Here 13 films with (11-20) faces are searched for a surface energy of 1.890 J/m², within 0.080 J/m², with one candidate at a time calculated by PBE in the unnamed code. Values of the mean nearest-neighbour distance for all candidates are available from earlier calculations and appear below.

| candidate | crystal structure | film | mean nearest-neighbour distance (Å) |
|---|---|---|---|
| Ta6C2N(11-20) | P312 | 5.4 Å | 2.09 |
| Al2CS(11-20) | R3m | 8.7 Å | 2.01 |
| LiSiGe(11-20) | R3m | 5.8 Å | 2.49 |
| CdTe(11-20) | wurtzite | 9.3 Å | 2.81 |
| Ga2BiSb(11-20) | R3m | 6.7 Å | 2.72 |
| ZnCdSe2(11-20) | R3m | 16.8 Å | 2.51 |
| CaSb2O6(11-20) | P-31m | 8.0 Å | 2.01 |
| SnPbTeS(11-20) | R3m | 11.0 Å | 2.77 |
| CoCu(11-20) | WC type | 8.7 Å | 2.40 |
| La2AlFeO6(11-20) | R-3 | 11.1 Å | 2.00 |
| Ba2N(11-20) | R-3m | 8.1 Å | 2.52 |
| Co2Ni3Cu2(11-20) | R3m | 3.7 Å | 2.37 |
| MoN(11-20) | P6_3/mmc | 5.7 Å | 2.08 |

Earlier results for films with (11-20) faces show that those with a larger mean nearest-neighbour distance mostly have a lower surface energy, which guides the choice among these candidates.

The search starts with MoN(11-20), which gives 2.196 J/m².

With the result above the target, Ta6C2N(11-20) is chosen for its larger mean nearest-neighbour distance of 2.09 Å. It gives 3.387 J/m².

The result for Ta6C2N(11-20) went the wrong way, which shows that the mean nearest-neighbour distance is not the only thing that counts. The search continues from here. Since the result is too high, the next candidate has a larger mean nearest-neighbour distance. This is ZnCdSe2(11-20), at 2.51 Å, and it gives 0.240 J/m².

On a straight line through the two latest results, the target lies near a mean nearest-neighbour distance of 2.29 Å. Among the remaining candidates, Co2Ni3Cu2(11-20) (2.37 Å) is closest and yields 2.112 J/m².

Taking a straight line through the last two results, a mean nearest-neighbour distance of about 2.39 Å should meet the target. This makes CoCu(11-20), at 2.40 Å, the next choice, and it gives 1.938 J/m².

The crystal thus meets the target within the tolerance, and the search ended.